# A target Young's modulus among crystals with the rock-salt structure

Target: a Young's modulus of 153.48 GPa, within 10.00 GPa, among 10 crystals with the rock-salt structure. Each candidate is calculated in turn using PBEsol in ABINIT 10.8.3. Below is the mean nearest-neighbour distance of each candidate, taken from earlier calculations.

```
candidate  mean nearest-neighbour distance (Å)
MgS                                     2.5923
KH                                      2.8018
SnSe                                    2.9726
CaS                                     2.8169
ScS                                     2.5729
ZrC                                     2.3354
SrS                                     2.9848
BaS                                     3.1773
HfC                                     2.3049
GeS                                     2.6703
```

In crystals with the rock-salt structure, as earlier results show, a lower Young's modulus mostly accompanies a larger mean nearest-neighbour distance. The search uses this as a guide.

Candidate one is MgS: 132.24 GPa. Too low, so the search moves to a smaller mean nearest-neighbour distance and takes ScS, with 2.5729 Å. The result is 149.59 GPa. The result for ScS, 149.59 GPa, meets the target of 153.48 GPa.